Which of 11 crystals that contain indium has an effective electron mass of 0.39 mₑ, within 0.02 mₑ? To answer this, the effective electron mass is computed for each candidate in turn, with WC in SIESTA. Structural relaxation preceded these calculations and was performed with PBEsol. Earlier calculations give the following values of minimum direct gap for the candidates.

| candidate | minimum direct gap (eV) |
|---|---|
| GaIn4P5 (R3m) | 0.55 |
| Y2ScInN4 (R3m) | 1.43 |
| ScIn2Cu3O6 (C2/m) | 1.11 |
| In2O3 (Ia-3) | 1.03 |
| YInB2N4 (P2/m) | 2.32 |
| AlIn5P6 (P-4m2) | 1.00 |
| AlInO3 (R3c) | 2.40 |
| LaYIn2O6 (P3m1) | 1.58 |
| TaNbIn2O8 (P2) | 3.47 |
| LaIn2SbO6 (P-3m1) | 2.24 |
| Sc5InN6 (P2/m) | 0.43 |

For crystals that contain indium, a larger minimum direct gap has in earlier results usually been accompanied by a larger effective electron mass. The next candidate was selected accordingly.

The first candidate is GaIn4P5, with a calculated effective electron mass of 0.07 mₑ.

The result lies below the target, so LaYIn2O6, whose minimum direct gap is larger at 1.58 eV, is calculated next. It yields 0.31 mₑ.

The straight line through the two latest results indicates a minimum direct gap of about 1.92 eV. Among those left, LaIn2SbO6, at 2.24 eV, is nearest. It yields 0.65 mₑ.

Within the set of candidates, the search produced no match. According to the results and the rule governing the search, a minimum direct gap between 1.58 eV and 2.24 eV would be required. No untried candidate has a value in this interval. The result closest to it was 0.31 mₑ, for LaYIn2O6.